### Minimum direct gap of MoSe2 (R3m) as a function of biaxial strain in the (0001) plane

This experiment determines, with LDA in GPAW, the biaxial strain in the (0001) plane at which MoSe2 (R3m) has a minimum direct gap within 0.020 eV of 1.584 eV. No setting other than -1, 0, +1 and +2 % can be used in the runs.

Starting at +1 %, the calculation yields 1.487 eV. The value falls short of the target, and one run does not show which way to go, so +2 % is tried next. It gives 1.388 eV. Drawing a straight line through the two latest results puts the target near 0.0 %, so the next run is at 0 %. It gives 1.590 eV. The result agrees with the target of 1.584 eV to within the tolerance, so the search is complete after three runs.